At what biaxial strain in the (11-20) plane would the density of ZnS (wurtzite) reach 4.03 g/cm³, within 0.01 g/cm³? Calculations with revPBE in Quantum ESPRESSO were used to find out. Only a fixed set of settings was available for the simulations: -3.6, -2.4, -1.2 and 0 %.

The initial run was made at −1.2 % and gave 3.97 g/cm³.
With the current value too low, the search drew on a basic fact: stretching a crystal usually lowers its density. Following it, the next run was made at −2.4 % and gave 4.03 g/cm³.
That settled it. The result lay within the tolerance, and two runs had been enough.